Finding the strain along [1-100] under uniaxial stress that gives ZnSnO3 (R3c) a wanted band gap

Here we search for the strain along [1-100] under uniaxial stress that gives ZnSnO3 (R3c) a band gap of 3.950 eV, within 0.010 eV, using DD-r2SCANH in VASP. The structures used here come from an earlier relaxation with r2SCAN, a different method. Only the settings 0, +1.5, +3 and +4.5 % are available for runs.

We start at 0 % and get 4.132 eV.

The first result, taken at an end of the range, was too high. That leaves settings on one side only, so we go on with +1.5 %, which yields 4.052 eV.

From the last two runs, a linear estimate puts the target at about +3.4 %. At +3 %, the nearest available setting, the result is 3.955 eV.

That is close enough to the target of 3.950 eV, and we are done after three runs.